### Finding the share of S replaced by Te that gives NbAg3S4 (P-43m) a chosen mean nearest-neighbour distance

The mean nearest-neighbour distance of NbAg3S4 (P-43m) is to be brought to 2.394 Å, within 0.006 Å, by a suitable choice of share of S replaced by Te. The calculations use PBEsol in Quantum ESPRESSO 7.5. Runs are possible at 0, 25, 50 and 75 %, and not at any setting in between.

The first run, at 25 %, gives 2.433 Å. This lies above the target. To see which way the value moves, a second run is made at 75 %, which gives 2.523 Å. Drawing a straight line through the two latest points puts the target at roughly 3 %. At 0 %, the nearest available setting, the result is 2.398 Å. This is within the tolerance of the target, so the search ends after three runs.